This section describes a search for the share of C replaced by N that brings the Grüneisen parameter of TiC (rock salt) to 1.73, with a tolerance of 0.01. All runs use PBEsol in VASP 6.6.1. The available settings are limited to 0, 25, 50, 75 and 100 %, and no runs are possible at other values.

The search is started at 100 %, where 1.78 is found.

The first run was made at the extreme setting of the range, and the value obtained there was too high. Only settings on one side remain, so 50 % is run next. It gives 1.73.

This result is accepted as within the tolerance, and the search is concluded.